Using GPAW with PW91, we search for the biaxial strain in the (001) plane at which AlTlH4 (I4/mcm) has a mean nearest-neighbour distance of 1.9124 Å, to within 0.0007 Å. Runs can be done at 0, +1.5, +3 and +4.5 %, but not at any setting in between or beyond.

We start at 0 % and get 1.9074 Å.

Physics helps here: stretching a crystal usually moves its atoms apart. As the current value is too low, we move to +3 %. The result is 1.9170 Å.

A straight line through the last two runs reaches the target at about +1.6 %. The nearest available setting is +1.5 %, which gives 1.9121 Å.

This result is close enough, so no further runs are needed.